Task: find the strain along [1-100] under uniaxial stress at which the density of ScAlInN3 (P3m1) reached 6.18 g/cm³, within 0.01 g/cm³. Calculations were run with LDA in GPAW 26.7.0. We could run the calculations at -4.5, -3, -1.5 and 0 %, and at no other settings.

The first run, at 0 %, gave 6.09 g/cm³.

The value so far was too low. Since stretching a crystal usually lowers its density, the next run used -3 %, on the side this pointed to, and gave 6.19 g/cm³. That met the target within the tolerance. The search was closed after two runs.